This section describes a search: at which pressure does the change in volume per atom of LuYAl2O6 (P4/mmm) come to −1.92 %, within 0.09 %? The calculations were done with LAK, using VASP 6.6.1. The choice is limited to 1.5, 3, 4.5 and 6 GPa. Runs at other settings are not possible.

The search begins at 1.5 GPa, with a result of −0.66 %. Because the first run already sat at the end of the range and came out too high, every remaining setting lies on one side of it. We therefore continued with 4.5 GPa and obtained −1.92 %. This meets the target of −1.92 % within the tolerance, so no further runs are needed.